This section determines the share of Te replaced by Se that gives Te (Pm-3m) a bulk modulus of 81 GPa, within 1 GPa, from PBEsol calculations in VASP 6.6.1. The available settings are limited to 0, 25, 62.5, 75 and 100 %.

We start at 75 % and obtain 75 GPa. Since one run alone does not reveal the direction and the value is too low, we try 100 % next and obtain 81 GPa. This satisfies the tolerance, and the search concludes.